Our task is to locate the pressure that brings the lattice parameter c of Al2Cu (I4/mcm) to 4.699 Å, within 0.004 Å, by means of LDA calculations in ABINIT. The search is restricted to the settings at which runs can be performed, namely 0, 1.5, 3 and 6 GPa.

We begin at 1.5 GPa, which yields 4.756 Å. As the value found so far is too high and pressure usually shortens the lattice parameters, the search continues with 3 GPa. The result at this setting is 4.737 Å. From a linear estimate based on the last two runs, the target should be reached at about 6.0 GPa. The run at 6 GPa, the nearest possible setting, gives 4.701 Å. This value is close enough to 4.699 Å, and the search is complete after three runs.

We now collect the runs described above in a single table, keeping the order in which they were made.

| pressure (GPa) | c (Å) |
|---|---|
| 1.5 | 4.756 |
| 3 | 4.737 |
| 6 | 4.701 |